**Finding the share of In replaced by Ga at which In5Sb3P2 (Imm2) reaches a target volume per atom**

To find the share of In replaced by Ga that brings the volume per atom of In5Sb3P2 (Imm2) to 26.23 Å³ (tolerance 0.30 Å³), we ran a series of r2SCAN calculations in VASP. Only the settings 0, 20, 60, 80 and 100 % are accessible in the present set of runs.

A first calculation at 60 % results in 27.31 Å³. The value exceeds the target, and with a single run the direction is unknown. At 80 %, a second calculation gives 26.26 Å³. This lies within the tolerance, and the search for 26.23 Å³ ended after two runs.